You want to know what biaxial strain in the (0001) plane brings the strain normal to the plane of Bi3Sb5 (R3m) to 1.109 %, give or take 0.200 %. I find out with MACE-MPA-0+D3(BJ) in MACE 0.3.16. I can run the calculations at -1.5, -0.75, +0.75 and +1.5 % and at no other settings.

The first result, at +0.75 %, is −1.277 %. The value so far is too low. Since a crystal that is stretched in a plane usually gets thinner across it, I move to −1.5 %, which gives 2.349 %. Going by a straight line through the last two points, the target lies at about −0.73 %. So I take −0.75 %, the nearest setting, which gives 1.190 %. This meets the target 1.109 % within the tolerance, so no further runs are needed.

The table below lists all the runs I describe above, in the order I ran them.

| strain (%) | normal strain (%) |
|---|---|
| 0.75 | −1.277 |
| −1.5 | 2.349 |
| −0.75 | 1.190 |